To identify which of 8 crystals of space group R-3m has a maximum atomic spin moment of 3.6 μB within 0.1 μB, we compute the maximum atomic spin moment of individual candidates sequentially with PBE in VASP. Structural relaxation preceded the present calculations and was carried out with PBEsol.

The density of states near the Fermi level of each candidate, known from earlier calculations, is listed below.

\begin{tabular}{lr}
\hline
candidate & DOS within 0.2 eV of the Fermi level (states/eV per atom) \\
\hline
NbCrN2 & 0.5 \\
LiFeO2 & 0.7 \\
MgFeO2 & 0.4 \\
Mn2PCl & 0.6 \\
Co3PtSiS2 & 0.7 \\
Co2Ni2Cu & 1.1 \\
AlCo & 0.9 \\
FePt & 0.7 \\
\hline
\end{tabular}

Earlier results for crystals of space group R-3m show that those with a higher density of states near the Fermi level mostly have a smaller maximum atomic spin moment. This tendency guides the choice of candidates.

The search starts with FePt, which gives 2.8 μB. The value lies below the target. The next candidate, NbCrN2, has a lower density of states near the Fermi level of 0.5 states/eV per atom and gives 2.1 μB. Contrary to the rule of thumb, NbCrN2 moved the result away from the target. Evidently the density of states near the Fermi level does not account for everything, and the search goes on. With the result too low, MgFeO2 is selected for its lower density of states near the Fermi level (0.4 states/eV per atom). Its calculated value is 3.6 μB. Its result meets the target of 3.6 μB, so this is the crystal that was looked for.